## Selecting from crystals that contain yttrium by degree of spin polarisation near the Fermi level

The aim is to find, among 9 crystals that contain yttrium, one with a degree of spin polarisation near the Fermi level of 20 % (tolerance 3 %). Each candidate is calculated in turn with r2SCAN in the unnamed plane-wave code. The geometries come from an earlier PBEsol relaxation. The known mean atomic mass of each candidate:

```
candidate	structure	mean atomic mass (u)
Y2CoNiO6	P-6m2	39
Y2MnCrO6	P-6m2	38
Y2AlCoO6	P-6m2	36
LaYV2O6	P-3m1	43
LaYCo2O6	P-3m1	44
YCo2Pb2	I4/mmm	124
GdY5	Amm2	100
YMn2GeC	Cmcm	57
YScFe4	F-43m	60
```

Earlier results for crystals that contain yttrium show that those with a higher mean atomic mass mostly have a lower degree of spin polarisation near the Fermi level, which guides the choice. Starting with Y2CoNiO6, the degree of spin polarisation near the Fermi level comes out as 80 %. Too high. Next is GdY5, with the higher mean atomic mass of 100 u, giving 5 %. Below the target, hence YScFe4 next, whose mean atomic mass of 60 u is lower. Result: 20 %. This lies close enough to the target of 20 %, which makes this crystal the answer.